### Screening crystals of space group R3m that contain tellurium for a target density

Using PBE in VASP, the density is calculated for candidates from 11 crystals of space group R3m that contain tellurium in turn until one lies within 0.100 g/cm³ of 6.137 g/cm³.

The candidates and their known mean atomic mass are as follows.

| candidate | mean atomic mass (u) |
|---|---|
| Hg5TeSe2S2 | 135.3 |
| Cd5Te4S | 110.5 |
| Cd5TeSe2S2 | 91.2 |
| GeSn4Te4Se | 113.7 |
| HgPb3Te4 | 166.6 |
| Cu3TeS3Cl | 56.2 |
| Be3Cd4Te6Se | 94.4 |
| Mg2Zn3Te5 | 88.3 |
| HgPb4Te4Se | 161.9 |
| HgCdTe2 | 142.1 |
| Zn5TeSe2S2 | 67.7 |

For crystals of space group R3m that contain tellurium, earlier results link a higher mean atomic mass with a higher density in most cases. Candidates are picked on that basis.

The search starts with HgPb4Te4Se, which gives 8.049 g/cm³.

To bring the value down, Be3Cd4Te6Se is calculated next, with a lower mean atomic mass of 94.4 u. It yields 5.346 g/cm³.

On a linear estimate, the target corresponds to a mean atomic mass of about 114.2 u. Among the candidates not yet tried, GeSn4Te4Se is closest with 113.7 u. Its result is 6.044 g/cm³.

The result matches the target of 6.137 g/cm³ within the tolerance, so this crystal is the one sought.